For BaSr2Ru3O9 (P4/mmm), the strain along [100] under uniaxial stress is varied until the mean nearest-neighbour distance comes to 2.130 Å, within 0.001 Å. The calculations use PBE in VASP. The choice of setting is restricted to -3, -2, -1 and 0 %.

Run 1, at 0 %: 2.151 Å.

The search moves to -1 %, because the value is too high and stretching a crystal usually moves its atoms apart. At -1 % the result is 2.147 Å.

Not yet far enough. The search continues to -2 %, where the result is 2.139 Å.

A straight line through the last two runs reaches the target at about -3.1 %. The nearest available setting is -3 %, which gives 2.131 Å.

That meets the target of 2.130 Å. Search complete.